For TiH2 (I4/mmm), the task is to locate the pressure that gives a basal-plane Drude plasma energy of 3.29 eV, with a tolerance of 0.01 eV. The runs are done with PBEsol in SIESTA 5.4.2. The calculations can only be run at the following settings: 0, 2.5, 5 and 7.5 GPa.

Our first run is at 0 GPa. It gives 3.13 eV. Since the first run, made at the end of the range, gave a value that was too low, every setting that could raise it lies on the same side. We take 5 GPa next and find 3.23 eV. From a straight line through the two latest points, the target should lie near 8.0 GPa. The closest setting available, 7.5 GPa, yields 3.29 eV. This agrees with the target within the tolerance, which concludes the search.

The following table summarises the runs made, keeping the order in which they were done.

| pressure (GPa) | basal-plane Drude plasma energy (eV) |
|---|---|
| 0 | 3.13 |
| 5 | 3.23 |
| 7.5 | 3.29 |